The question was at which strain along [001] under uniaxial stress the volume per atom of Ta3VC4 (Pm-3m) reaches 10.597 Å³, within 0.008 Å³. We answered it with PBEsol calculations in GPAW 26.7.0. Runs were only possible at -0.8, 0, +0.8 and +1.6 %.

The search began at 0 %. The result was 10.545 Å³. Because stretching a crystal usually gives it more volume and the last result was too low, the next setting followed directly: +0.8 %. Its run gave 10.597 Å³. The value was within the tolerance, so we stopped after two runs.